For GaInN2 (P3m1), the maximum zone-centre phonon frequency without LO shift should reach 634.97 cm⁻¹, within 2.00 cm⁻¹. The task is to find the pressure at which this happens. Each run is a PBE calculation in Quantum ESPRESSO. We were limited to runs at 0, 2, 4, 6 and 8 GPa.

A first run is made at 0 GPa. It gives 622.22 cm⁻¹. The first result, taken at the outermost setting, was under the target. The search can only move one way from there, so 2 GPa followed, giving 634.46 cm⁻¹. The result matches 634.97 cm⁻¹ within the tolerance. So the search stops after two runs.